Using VASP with LAK, several runs were made to find the share of Al replaced by Ga at which AlBN2 (P3m1) has a lattice parameter a of 2.915 Å, allowing a difference of 0.002 Å. Only a fixed set of settings is available for the runs, namely 0, 33.3, 66.7 and 100 %.

The first run, at 0 %, gives 2.869 Å. Since the first result was too low and it came from the setting at the very end of the range, the search had to move in the only direction left. This led to 33.3 %, which gave 2.883 Å. The result is closer but still short of the target, so the next run is at 66.7 %, further in the same direction. It gives 2.898 Å. The direction was right, but the step was not large enough, so 100 % is tried next and gives 2.915 Å. This meets the target of 2.915 Å within the tolerance, and the search ends.